Screening of single layers that contain sulfur for a target minimum direct gap

Which of 10 single layers that contain sulfur has a minimum direct gap of 1.43 eV, to within 0.08 eV, is determined by calculating one candidate after another with r2SCAN+D3(BJ) in the unnamed code. Earlier calculations provide the mean nearest-neighbour distance of every candidate, as summarised in the table below.

| candidate | mean nearest-neighbour distance (Å) |
|---|---|
| Pt2Sn3S10 | 2.466 |
| ZrHfTeS3 | 2.601 |
| W2Mo3Se7S3 | 2.466 |
| Sn4Se5S3 | 2.633 |
| Ga4In2SeS5 | 2.390 |
| Zr2Hf3SeS9 | 2.554 |
| Th2SeS5 | 2.508 |
| Hf2TiSe4S2 | 2.556 |
| Mo2SeS3 | 2.420 |
| Nb2Sn3S10 | 2.469 |

Earlier results for single layers that contain sulfur show that those with a larger mean nearest-neighbour distance mostly have a smaller minimum direct gap. This was used to guide the choice of candidates. For Mo2SeS3, the first candidate, the minimum direct gap is calculated to be 1.74 eV. As the value exceeds the target, a candidate with a larger mean nearest-neighbour distance is chosen, namely W2Mo3Se7S3 (2.466 Å), which yields 1.66 eV. A linear estimate from the two most recent results points to a mean nearest-neighbour distance of about 2.598 Å. The nearest remaining candidate is ZrHfTeS3, with 2.601 Å, for which 0.32 eV is obtained. From a linear estimate, a mean nearest-neighbour distance of about 2.489 Å is expected to give the target. The calculation is therefore performed for Th2SeS5 (2.508 Å), the closest remaining candidate, giving 2.48 eV. A straight line through the last two results places the target at a mean nearest-neighbour distance of about 2.553 Å. Of the remaining candidates, Zr2Hf3SeS9 (2.554 Å) comes closest and gives 1.39 eV. This is within the tolerance of the target, 1.43 eV, and this crystal is therefore identified as the one sought. The search ended after five runs.